**Matching a target effective electron mass within crystals that contain tellurium**

One at a time, candidates from 10 crystals that contain tellurium are calculated with rev-vdW-DF2 in VASP, until one shows an effective electron mass of 0.473 mₑ within 0.020 mₑ.

The table below lists the minimum direct gap of every candidate, taken from earlier calculations.

```
candidate    structure  minimum direct gap (eV)
ScSb3Te2Se4         Cm                    0.794
W3MoTeSe7         P3m1                    0.991
La2Te2S           R-3m                    1.044
W4TeS7             R3m                    1.513
Pb2TeSe         Pmn2_1                    0.475
BiTeCl          P6_3mc                    1.165
Ge5Sn3TeSe7         Pm                    0.570
WMoTe3Se            Pm                    0.860
WMoTe4           P-3m1                    0.913
Mg2Sc2Te2S3      P-3m1                    1.709
```

For crystals that contain tellurium, earlier results suggest that the effective electron mass is mostly larger where the minimum direct gap is larger. The choice of candidates follows this trend.

Starting with Ge5Sn3TeSe7, the effective electron mass comes out at 0.225 mₑ.

The result is below the target. The next candidate, ScSb3Te2Se4, has a larger minimum direct gap of 0.794 eV and gives 0.210 mₑ.

The result for ScSb3Te2Se4 moved away from the target, against the rule of thumb, so the minimum direct gap is not all that counts. The search continues. To bring the value up, a crystal with a larger minimum direct gap is chosen: W3MoTeSe7, at 0.991 eV. It gives 0.563 mₑ.

By a linear estimate from the last two results, the target lies near a minimum direct gap of 0.941 eV. The closest remaining candidate is WMoTe4 (0.913 eV), which gives 0.487 mₑ.

This is the crystal the search was looking for, found after four runs.